Which of 8 crystals that contain indium has a minimum direct gap of 4.35 eV, within 0.10 eV? Candidates are run in turn with HSE06@PBE in GPAW 26.7.0. All structures were first relaxed with LDA and then used as input.

Values of mean atomic mass, available for all candidates, are given in the following table.

```
candidate	structure	mean atomic mass (u)
AlIn2AsP2	Imm2	65.58
AgInTe2	I-42d	119.47
Ga2InP3	Cc	57.86
In2Si3O9	P6_3/mcm	32.71
Al2GaInO6	P-3m1	33.45
AlInO3	R3c	37.96
InHO2	Pmn2_1	36.96
In2Cd3SnO8	Cm	58.11
```

Earlier results for crystals that contain indium show that those with a higher mean atomic mass mostly have a smaller minimum direct gap. This guides the choice of candidates. Al2GaInO6 is calculated first and gives 4.71 eV. The value exceeds the target. Next is AlInO3, which has a higher mean atomic mass (37.96 u). Result: 4.28 eV. That matches the target of 4.35 eV, so this crystal is the one sought. The search is complete after two runs.